Aim: to find which of 12 crystals of space group I4_1md has a mean nearest-neighbour distance of 2.6371 Å, within 0.0300 Å. The mean nearest-neighbour distance is calculated with PBE in VASP, one candidate at a time. The mean atomic mass of each candidate is already known and is listed below.

```json
[
  {"candidate": "CaMgHN", "mean atomic mass (u)": 19.85},
  {"candidate": "ZrTiO4", "mean atomic mass (u)": 33.85},
  {"candidate": "LaFeSi", "mean atomic mass (u)": 74.28},
  {"candidate": "Ba2O3", "mean atomic mass (u)": 64.53},
  {"candidate": "NbNO", "mean atomic mass (u)": 40.97},
  {"candidate": "CrMoB2", "mean atomic mass (u)": 42.39},
  {"candidate": "LaPtGe", "mean atomic mass (u)": 135.54},
  {"candidate": "HfSiO4", "mean atomic mass (u)": 45.10},
  {"candidate": "NbP", "mean atomic mass (u)": 61.94},
  {"candidate": "MoP", "mean atomic mass (u)": 63.46},
  {"candidate": "YNbO4", "mean atomic mass (u)": 40.97},
  {"candidate": "NaLuSeS", "mean atomic mass (u)": 77.25}
]
```

For crystals of space group I4_1md, previous results show that the mean nearest-neighbour distance is mostly larger where the mean atomic mass is higher. The next candidate is chosen with this in mind.

1. The search starts with CrMoB2, which gives 2.0307 Å.
2. This is too low, so a crystal with a higher mean atomic mass is taken next: NaLuSeS, with 77.25 u. It gives 2.7347 Å.
3. Joining the two latest results by a straight line places the target near a mean atomic mass of 72.42 u. LaFeSi, with 74.28 u, is the nearest remaining candidate and yields 2.6261 Å.

The result matches the target of 2.6371 Å, so this crystal is the one looked for, found after three runs.